**Dependence of the maximum zone-centre phonon frequency without LO shift of ZrPbSeO2 (P4/mmm) on pressure**

Calculations with PBE in CP2K 2026.2 were used to find the pressure at which ZrPbSeO2 (P4/mmm) has a maximum zone-centre phonon frequency without LO shift of 403.1 cm⁻¹, within 4.0 cm⁻¹. The calculations are limited to 0, 2.5, 5, 7.5 and 10 GPa.

A first calculation at 0 GPa yielded 380.6 cm⁻¹.

The search began at an extreme setting. That run gave a value below the target. All remaining candidates therefore lie on one side. The next run, at 5 GPa, gives 425.8 cm⁻¹.

A straight line through the last two runs reaches the target at about 2.5 GPa. The nearest available setting is 2.5 GPa, which gave 402.9 cm⁻¹.

This lies within the tolerance of the target value. No further runs are needed.